Calculations with PET-OMat-S in UPET 0.3.1 were run on one candidate at a time to find which of 10 crystals of space group R-3m had an elastic constant C12 of 102.22 GPa, within 4.00 GPa. Earlier calculations had already given mean nearest-neighbour distance for every candidate. These values are listed below.

| candidate | mean nearest-neighbour distance (Å) |
|---|---|
| Hg2SeS | 2.830 |
| Li5BrCl4 | 2.601 |
| Hf2Ti2C3N | 2.222 |
| Pb2TeS | 3.095 |
| RbNbN2 | 2.345 |
| InCuO2 | 1.935 |
| Al4In | 2.858 |
| Co3Ag3Sn2 | 2.590 |
| HfW4C5 | 2.190 |
| Sc5In2N7 | 2.279 |

In earlier results for crystals of space group R-3m, a lower elastic constant C12 was mostly found where the mean nearest-neighbour distance was larger. This trend guided the search. The search began with Li5BrCl4, whose elastic constant C12 came out as 17.92 GPa. Since the last result fell short of the target, HfW4C5 was tried next, as its mean nearest-neighbour distance of 2.190 Å was smaller. It gave 214.58 GPa. A straight line through the last two results put the target at a mean nearest-neighbour distance of about 2.425 Å. Of the remaining candidates, RbNbN2 came nearest, with 2.345 Å, and it gave 73.51 GPa. A straight line through the last two results gave about 2.313 Å for the mean nearest-neighbour distance at the target. The candidate left closest to this was Sc5In2N7, at 2.279 Å, and it gave 100.23 GPa. This crystal was accepted as the one sought, which ended the search.